The mean nearest-neighbour distance of BaSrZr2O6 (Amm2) is to be brought to 2.2453 Å, within 0.0008 Å, by choosing the biaxial strain in the (001) plane. The calculations use SevenNet with SevenNet-0. Calculations can be done at -1, -0.5, 0, +0.5 and +1 % and at no other setting.

At 0 %, the first run gives 2.2399 Å. It is known that stretching a crystal usually moves its atoms apart. With the current value too low, the search continues at +1 %, which yields 2.2477 Å. By a linear estimate from the last two runs, the target lies at about +0.69 %. The next run is at +0.5 %, the nearest available setting, and gives 2.2438 Å. The neighbouring settings +0.5 % and +1 % give results on either side of 2.2453 Å, but neither lies within the tolerance. The closer of the two is +0.5 %, with 2.2438 Å. A straight line between the two results reaches 2.2453 Å at about +0.69 %.